For TaMoS4 (single layer), the aim is a film height of 3.050 Å, within 0.006 Å. The question is what biaxial strain in its plane gets there, and PBE calculations in GPAW answer it. Here the choice is restricted: a run can be set up at 0, +1.5, +3 and +4.5 %, but nowhere else.

At 0 %, the starting point, the result is 3.126 Å. With the first run at a limit of the range and its value too high, the remaining candidates all lie on one side. Trying +3 % next gives 3.066 Å. A straight line through the last two runs reaches the target at about +3.8 %. The nearest available setting is +4.5 %, which gives 3.036 Å. The search ends without a match. The settings +3 % and +4.5 % are neighbours, and the target of 3.050 Å lies between their results, yet neither comes within the tolerance. The closer of the two is +4.5 %, with 3.036 Å, and a straight line between the two results reaches the target at about +3.8 %.